Using PBEsol in VASP, we determined the thickness of a film with (11-20) faces required for the surface energy of SiGeC (P3m1) to equal 1.12 J/m² within 0.01 J/m². Runs are available at 5, 6.6, 8.3 and 9.9 Å and at no other settings.

We began at 6.6 Å, which yielded 1.20 J/m².

With the value too high and only one run available, the direction was uncertain, so a second calculation was carried out at 5 Å. It gave 1.31 J/m².

The step took the value away from the target. A run on the other side, at 8.3 Å, returned 1.12 J/m².

With 1.12 J/m² at 8.3 Å, the target was met. In total, three runs were required.